At which biaxial strain in the (11-20) plane does MnFe2Si (R-3m) have a volume per atom of 10.803 Å³? We accept a deviation of 0.010 Å³. The calculations use CHGNet 0.3.0 in the chgnet package. Pick the setting from this list: -3, -2, -1 and 0 %. Other values cannot be run.

First we calculate at -3 %. This gives 10.608 Å³. With -1 % we get 10.807 Å³. We chose this setting because the last value was too low and stretching a crystal usually gives it more volume. The result at -1 % is 10.807 Å³. This is close enough to 10.803 Å³, so we stop here.